### Finding the strain along [100] under uniaxial stress for a target mean nearest-neighbour distance in W2Mo2Se3S5 (Pm)

We look for the strain along [100] under uniaxial stress that brings the mean nearest-neighbour distance of W2Mo2Se3S5 (Pm) to 2.4389 Å (tolerance 0.0010 Å), calculating with GFN1-xTB in tblite. Runs are restricted to -2.4, -1.2, 0, +1.2 and +2.4 %, and no other settings can be requested.

Starting at 0 %, the result is 2.4476 Å.

So far the result is too high. It is known that stretching a crystal usually moves its atoms apart, so -1.2 % is the next setting to try. It gives 2.4425 Å.

A straight line through the last two runs reaches the target at about -2.0 %. The nearest available setting is -2.4 %, which gives 2.4366 Å.

Neither -2.4 % nor -1.2 % gives a result within the tolerance, although the target 2.4389 Å lies between them and no setting lies in between. Of the two, -2.4 % is closer, with 2.4366 Å. A linear estimate places the target at about -1.9 %.